## Crystals of space group P-6m2 screened for minimum direct gap

Among 9 crystals of space group P-6m2, the target is a minimum direct gap of 3.37 eV to within 0.10 eV. Calculations use HSEsol in VASP 6.6.1 and treat one candidate at a time. The structures had been relaxed with PBEsol before these calculations. Already available is the mean atomic mass of every candidate, as shown below.

| candidate | mean atomic mass (u) |
|---|---|
| Na6BiSb | 58.59 |
| LaScO3 | 46.37 |
| MgCdAsCl | 61.77 |
| Cs6CuAuO2 | 109.00 |
| Na6BiP | 47.24 |
| Y2ScAlO6 | 34.57 |
| LaYO3 | 55.16 |
| LaAlO3 | 42.78 |
| Na6BiAs | 52.73 |

The search draws on a trend seen earlier for crystals of space group P-6m2: a higher mean atomic mass mostly comes with a smaller minimum direct gap. First, Y2ScAlO6 is calculated. Its minimum direct gap is 4.83 eV. The result exceeds the target. Moving to a higher mean atomic mass, we take Na6BiAs (52.73 u), which gives 0.27 eV. A linear estimate from the last two results points to a mean atomic mass near 40.38 u. The closest remaining candidate is LaAlO3, at 42.78 u, with 3.55 eV. Linear estimate from the last two results: a mean atomic mass of about 43.33 u. Nearest remaining candidate: LaScO3 (46.37 u). Result: 3.32 eV. This crystal fits the requirement within the tolerance, which completes the search after four runs.